The objective is a mean nearest-neighbour distance of 2.305 Å for GeSnPb5C5 (Cm), to within 0.001 Å, by adjusting the biaxial strain in the (001) plane. Each run is a PET-OMAD-S calculation in UPET. Only the following settings can be evaluated: 0, +1, +2 and +3 %.

The starting point is 0 %. The result there is 2.281 Å.

With the result too low, the next setting is chosen on the side indicated by physics: stretching a crystal usually moves its atoms apart. The run at +2 % returns 2.299 Å.

A linear estimate from the last two runs places the target near +2.7 %. The run is therefore made at +3 %, the closest available setting, and gives 2.305 Å.

The search ends at +3 %, where the value is 2.305 Å, within the tolerance of the target.

The following table records all runs described above, in chronological order.

```
strain (%)  mean nearest-neighbour distance (Å)
0                                         2.281
2                                         2.299
3                                         2.305
```